# Screening crystals of space group Cm for a target effective hole mass

Using SIESTA 5.4.2 with LDA, 8 crystals of space group Cm are screened one at a time for an effective hole mass of 0.16 mₑ, within 0.04 mₑ.

Below are the candidates with their band gap, obtained in earlier calculations.

| candidate | band gap (eV) |
|---|---|
| Al2GaIn5As2P6 | 0.613 |
| Al2In3BAs6 | 0.313 |
| Ga3Se2S | 0.938 |
| AlGaS3 | 1.154 |
| TaNb3N4O4 | 1.700 |
| AlGaSe3 | 0.638 |
| Mg2ZnCdS4 | 2.222 |
| AlGaO3 | 3.377 |

Within crystals of space group Cm, the band gap and the effective hole mass have tended to rise together: those with a larger band gap mostly have a larger effective hole mass. This informs the choice. Run 1: AlGaSe3, with 0.71 mₑ. With the result too high, the search moves to Al2In3BAs6, whose band gap is 0.313 eV, a smaller value. It yields 0.08 mₑ. A straight line through the last two results puts the target at a band gap of about 0.354 eV. Of the remaining candidates, Al2GaIn5As2P6 comes nearest (0.613 eV), and it gives 0.16 mₑ. That matches the target of 0.16 mₑ, and the search ends after three runs.